Here the goal is a volume per atom of 17.71 Å³ for TiS2 (CdI2 type), within 0.03 Å³, and the setting to vary is strain along [1-100] under uniaxial stress. All runs use PBE+D3(BJ) in the unnamed plane-wave code. The available runs are at -2.4, -1.2, 0, +1.2 and +2.4 %, and computing at any other setting was not possible.

At 0 %, the first calculation comes out at 17.99 Å³. The value so far is too high. Since stretching a crystal usually gives it more volume, the next setting to try is -2.4 %, which gave 17.71 Å³. Close enough: the result is within tolerance, and two runs were needed in total.